**Finding the strain along [1-100] under uniaxial stress that gave ZnS (P3m1) a set band gap**

Aim of this series: the strain along [1-100] under uniaxial stress giving ZnS (P3m1) a band gap of 2.149 eV within 0.006 eV, found from runs with PBEsol+D3 in SIESTA 5.4.2. Before these runs, the structures had been relaxed using r2SCAN. Only the settings 0, +0.8, +1.6 and +2.4 % were available for runs.

Run 1 was made at +1.6 % and gave 2.193 eV.

Too high. With only one point the direction was not known, so a second run followed at +2.4 %, giving 2.149 eV.

This result was close enough to the target of 2.149 eV, within the tolerance, and the search was finished.